At which biaxial strain in the (001) plane does the minimum direct gap of Ba2TaAlO6 (P4/mmm) reach 1.597 eV within 0.010 eV? Determined by calculations with r2SCAN in VASP. Structures were relaxed beforehand with PBEsol. Runs are possible only at -2, -1, 0, +1 and +2 %.

Run 1 at 0 %: 1.668 eV. Too high. One run does not show which way to go, so a second run at -2 %: 1.806 eV. The last two runs, joined by a straight line, put the target near +1.0 %. At +1 %, the closest setting available: 1.603 eV. That matches 1.597 eV within tolerance, and the search stops here, after three runs.